The volume per atom of Ag2BiPO6 (R3) should come to 12.09 Å³, give or take 0.01 Å³. We vary the strain along [0001] under uniaxial stress and compute the volume per atom with LDA in Quantum ESPRESSO 7.5. Calculations exist for -2.4, -1.2, 0, +1.2 and +2.4 % and for no other settings.

The first run, at -2.4 %, gives 11.96 Å³.

The current value is too low, and stretching a crystal usually gives it more volume. We therefore try 0 % and get 12.05 Å³.

The linear estimate is about +1.1 %. We use +1.2 %, the nearest setting, and obtain 12.10 Å³.

The value is close enough. The search ends after three runs.